Among 13 crystals that contain indium, we look for one with a basal-plane phonon-limited hole mobility at 300 K of 314.4 cm²/(V s), within 10.0 cm²/(V s). The basal-plane phonon-limited hole mobility at 300 K is calculated for one candidate at a time with PBEsol in Quantum ESPRESSO. For the mobility, the bands were fitted to HSE06 in VASP, and the electron–phonon couplings come from a GGA in Quantum ESPRESSO.

Here is the effective hole mass for each candidate, as found in earlier calculations.

| candidate | hole mass (mₑ) |
|---|---|
| Sc2AlInN4 (R3m) | 0.61 |
| Ga2InN3 (I-4m2) | 0.22 |
| AlInAs2 (P-4m2) | 0.11 |
| YInSeS (R3m) | 0.27 |
| AlInP2 (R3m) | 0.25 |
| YScIn2N4 (R3m) | 0.41 |
| Al2GaInN4 (R3m) | 0.53 |
| ScAl2InN4 (R-3m) | 0.69 |
| AlInAs2 (R3m) | 0.09 |
| InAlN2 (R3m) | 0.33 |
| ScAl2InN4 (R3m) | 0.70 |
| AlInP2 (P-4m2) | 0.24 |
| GaInP2 (P-4m2) | 0.16 |

The choice of candidates is guided by what earlier results show for crystals that contain indium: a larger effective hole mass usually comes with a lower basal-plane phonon-limited hole mobility at 300 K.

The calculation for AlInP2 (P-4m2), the first candidate, gives 184.8 cm²/(V s). The result is below the target. Turning to a crystal with a smaller effective hole mass, we pick AlInAs2 (R3m) (0.09 mₑ) and get 318.2 cm²/(V s). The value now falls within the accepted range around the target, so this is the crystal the search was after.